We searched 12 films that contain magnesium for one with a surface energy of 0.523 J/m², within 0.040 J/m². Each candidate was calculated in turn with r2SCAN in the unnamed code.

Earlier calculations provide the mean nearest-neighbour distance for all candidates. The table lists them.

```
candidate           crystal structure    film  mean nearest-neighbour distance (Å)
MgNiO3(0001)                      R-3  18.0 Å                                 1.88
MgZn4S5(11-20)                    R3m   7.8 Å                                 2.29
MgCdSe2(11-20)                    R3m   6.5 Å                                 2.55
Mg3Sn(0001)                  P6_3/mmc   5.2 Å                                 3.13
Mg4SiGe(101)                   P4/mmm   7.2 Å                                 2.71
Mg2Cd2HgTeSe4(100)                 C2   4.8 Å                                 2.53
MgZnO2(11-20)                    P3m1   6.6 Å                                 1.90
Mg2CdSe3(010)                      Cc  19.0 Å                                 2.56
MgSb2O6(100)                 P4_2/mnm   4.7 Å                                 1.93
MgO(110)                    rock salt  19.3 Å                                 2.07
MgTiO3(0001)                      R-3   9.2 Å                                 1.89
MgZn2Cd2Te5(11-20)                R3m   4.5 Å                                 2.65
```

The choice of candidates followed a trend from earlier results for films that contain magnesium. In these, the surface energy mostly falls as the mean nearest-neighbour distance rises.

We began with MgTiO3(0001), which gives 1.209 J/m².

The value is too high. The next candidate, MgZn4S5(11-20), has a larger mean nearest-neighbour distance of 2.29 Å and gives 0.531 J/m².

This is the crystal that was sought.